The search covers 16 sheets that contain antimony and looks for an ionisation energy of 5.381 eV ± 0.020 eV. Each candidate gets its own rev-vdW-DF2 calculation in VASP.

Each candidate already has a calculated mean nearest-neighbour distance. The values are these:

```
candidate                       form  mean nearest-neighbour distance (Å)
BiSbSe3      turned 180°, Se over Sb                               2.8777
BiSb3Te2Se4                 3 layers                               2.8773
BiSb5Te9                    2 layers                               3.0501
BiSbTeSe2                   2 layers                               2.9226
BiSb3Se6                single layer                               2.8305
BiSbTe3                 single layer                               3.0707
CoSbS3                  single layer                               2.3217
GeSb2Te4                single layer                               2.9803
Sb2Te2Se                    2 layers                               2.9533
Sb2S2O                      2 layers                               2.3079
Ge2Bi3SbTe8             single layer                               3.0110
Sb2Se3                      2 layers                               2.6856
BiSb3Te6                    2 layers                               3.0457
Sb6Te7Se2               single layer                               2.9373
Ge2Sb2S5         parallel, S over Sb                               2.6866
GeSb2Te3Se              single layer                               2.9287
```

Among sheets that contain antimony, earlier results show that a larger mean nearest-neighbour distance mostly goes with a lower ionisation energy. This guides the choice. The search begins with BiSb3Te6, whose ionisation energy is 5.013 eV. The result falls short of the target. We move to a smaller mean nearest-neighbour distance and pick Sb2Se3 (2.6856 Å), which gives 5.216 eV. A linear estimate points to a mean nearest-neighbour distance of roughly 2.3929 Å. The closest remaining candidate is CoSbS3, with 2.3217 Å. It yields 5.389 eV. That is within the tolerance, so this crystal is the one sought. The search stops here.